**Log: screening crystals of space group Fm-3m by Young's modulus**

Using LDA in VASP 6.6.1, I compute the Young's modulus of one candidate after another among 12 crystals of space group Fm-3m until one is at 283.57 GPa to within 10.00 GPa.

From earlier calculations I already have the mean nearest-neighbour distance of each candidate:

| candidate | mean nearest-neighbour distance (Å) |
|---|---|
| Sr2ZrSnO6 | 2.194 |
| Li3Cd | 2.780 |
| Tl2TeCl6 | 2.723 |
| Ba2ZrSnO6 | 2.230 |
| LiAg7 | 2.814 |
| Ba6GeSnO2 | 2.864 |
| SrTi2PbO6 | 2.099 |
| BaSrZr2O6 | 2.238 |
| Sc6In2CN | 2.386 |
| Mg6SiTe2C | 2.424 |
| SrCaTi2O6 | 2.077 |
| K2TeCl6 | 2.727 |

From what I have seen before for crystals of space group Fm-3m, the Young's modulus tends to fall as the mean nearest-neighbour distance rises. I pick candidates on that basis.

The first candidate is K2TeCl6, and its Young's modulus comes out as 25.82 GPa.

The result is below the target, so I picked SrCaTi2O6, with a smaller mean nearest-neighbour distance of 2.077 Å. Result: 303.34 GPa.

The last two results point, along a straight line, to a mean nearest-neighbour distance near 2.123 Å. I ran SrTi2PbO6, whose mean nearest-neighbour distance is 2.099 Å, and got 288.77 GPa.

That matches 283.57 GPa within tolerance, so I have my crystal.